### Searching crystals that contain zirconium for a target formation energy

This search goes through 15 crystals that contain zirconium to find one with a formation energy of -1.7251 eV/atom within 0.1000 eV/atom. Candidates are calculated one by one using PBEsol in GPAW.

Here are the volumes per atom of the candidates, all from earlier calculations.

```
candidate           volume per atom (Å³)
SrZrZn4Sb4 (P2/m)                   24.0
Zr2SiC (R-3m)                       15.7
ZrCuWO6 (P4_2nm)                    11.5
Zr2HfSnO8 (Amm2)                    11.1
ZrSnPb2O6 (P4/mmm)                  13.8
Zr2HfSnSe8 (I-4)                    23.6
ZrHfSiSe6 (P3m1)                    20.8
ZrTiC2 (I4_1/amd)                   11.4
MgZrZnRu (F-43m)                    16.4
SrZrTiPbO6 (F-43m)                  13.0
Ba2ZrNbO6 (P4/mmm)                  14.1
Zr2HfTiO8 (P-4m2)                   10.7
Zr2TiPtSi4 (Pm)                     16.1
ZrHfTiSiO8 (Imm2)                   10.8
Zr3NbN4 (P-6m2)                     11.3
```

For crystals that contain zirconium, earlier results suggest that the volume per atom and the formation energy rise together: a larger volume per atom mostly means a higher formation energy. The choice of candidate follows this rule.

The first candidate is ZrTiC2, and its formation energy comes out as -0.8493 eV/atom. We are above the target. The next crystal, ZrHfTiSiO8, has a smaller volume per atom (10.8 Å³) and gives -3.1107 eV/atom. That is too low, so we move to a crystal with a larger volume per atom: Zr3NbN4, at 11.3 Å³. It gives -1.7539 eV/atom. That matches the target within the tolerance, and the search ends with this crystal.